Search among crystals of space group Imma for a given density

We search 9 crystals of space group Imma for a density of 3.8 g/cm³, within 0.5 g/cm³. One candidate is calculated at a time, with PBE in the unnamed code. Each candidate's mean atomic mass is already known. It is listed below.

```
candidate	mean atomic mass (u)
CuW2	143.7
NbSnSe4	87.9
HfPt2	189.6
SiO	22.0
BaH	69.2
K	39.1
CO2	14.7
KAg	73.5
SiGe2	57.8
```

The search relies on a rule for crystals of space group Imma. From earlier results, those with a higher mean atomic mass mostly show a higher density.

1. We start with BaH. It gives 4.4 g/cm³.
2. Above the target, so we move to a lower mean atomic mass. SiGe2 has 57.8 u and gives 4.3 g/cm³.

This crystal is the match. The search took two runs.